I want to know at which share of Mg replaced by Cd the lattice parameter c of MgZnO2 (P3m1) comes to 5.3976 Å, within 0.0300 Å. To find out, I run SevenNet-l3i5 calculations in SevenNet 0.13.0. The settings at which I am able to carry out runs are 0, 33.3, 66.7 and 100 %.

The first run, at 0 %, gives 5.2174 Å. The first run sat at one end of the available settings and fell short. That leaves me settings on one side only. The next is 66.7 %, and it gives 5.4929 Å.

A linear estimate based on the last two runs gives about 44 %. Since 33.3 % is the nearest setting available, I run it and find 5.3253 Å. Neither 33.3 % nor 66.7 % gives a result within the tolerance, although the target of 5.3976 Å lies between them and no setting is available in between. The closest is 33.3 % with 5.3253 Å. Interpolating linearly, I estimate that the target is reached at about 48 %.